The volume per atom of Tl2CdSnTe4 (I-42m) is to be brought to 34.646 Å³ (tolerance 0.030 Å³) by varying the strain along [110] under uniaxial stress. Each run uses PBE in VASP. Available settings for the runs: -1.5, -0.75, 0, +0.75 and +1.5 %. No other values can be run.

Run 1, at 0 %, gives 34.506 Å³.

So far the value is too low. The next run uses +1.5 %, chosen because stretching a crystal usually gives it more volume. It gives 34.790 Å³.

The last two runs, joined by a straight line, put the target near +0.74 %. At +0.75 %, the nearest setting, the result is 34.646 Å³.

That meets the target 34.646 Å³ within tolerance. Search stopped after three runs.